# Ta2O5 (Pmmn): finding the share of Ta replaced by Al that gives the wanted lattice parameter c

Aim: find the share of Ta replaced by Al at which Ta2O5 (Pmmn) has a lattice parameter c of 3.8593 Å, within 0.0010 Å. The runs use PBEsol in the unnamed code. The set-up allows 0, 6.25, 12.5 and 25 % only, so any answer has to come from one of these.

Starting at 12.5 %, the result is 3.8539 Å. That is too low, and one run does not show which way to go, so a second run is made at 0 %. It gives 3.8687 Å. By a linear estimate the target sits at about 7.9 %, so the next run is at the nearest available setting, 6.25 %. Result: 3.8587 Å. That is within the tolerance of the target, so the search stops here after three runs.